This section searches 13 films that contain nitrogen for one whose ionisation energy is 2.5 eV, within 0.1 eV. Each candidate is calculated in turn with PBEsol in Quantum ESPRESSO 7.5.

The table below collects the mean nearest-neighbour distance of the candidates, as found in earlier calculations.

| candidate | crystal structure | film | mean nearest-neighbour distance (Å) |
|---|---|---|---|
| ZnGeN2(010) | P2_1/c | 6.4 Å | 1.8406 |
| Ge3N4(0001) | P6_3/m | 6.2 Å | 1.7833 |
| Ta2VN3(10-11) | P-62m | 4.8 Å | 1.9480 |
| Hf2N2O(001) | C2/c | 9.6 Å | 2.0227 |
| Sc2AlIn3N6(010) | – | 10 Å, N at the surface | 2.1196 |
| BaHfN2(11-20) | R3m | 9.1 Å | 2.1279 |
| Al5Ga2N7(110) | – | 11 Å, Ga at the surface | 1.8709 |
| Si3N4(0001) | P6_3/m | 7.3 Å | 1.6809 |
| ScGaN2(11-20) | P3m1 | 10.1 Å | 1.9459 |
| Ba9Sc2GaN9(0001) | – | 8 Å, Sc at the surface | 2.2911 |
| Sc5GaN6(010) | C2/m | 9.4 Å | 2.0673 |
| AlN(001) | rock salt | 10.1 Å | 2.0118 |
| B2PN(11-20) | R3m | 5.8 Å | 1.5725 |

Since earlier results for films that contain nitrogen show that those with a larger mean nearest-neighbour distance mostly have a lower ionisation energy, the mean nearest-neighbour distance of each candidate offered a guide to where its ionisation energy would lie.

The first candidate is Ta2VN3(10-11), and its ionisation energy comes out as 4.1 eV. The result lies above the target. The next candidate therefore has a larger mean nearest-neighbour distance: BaHfN2(11-20), at 2.1279 Å, which gives 2.9 eV. This is too high, so a crystal with a larger mean nearest-neighbour distance is next: Ba9Sc2GaN9(0001), whose mean nearest-neighbour distance is 2.2911 Å. It gives 2.4 eV. With this, the search has found the crystal it was looking for after three runs.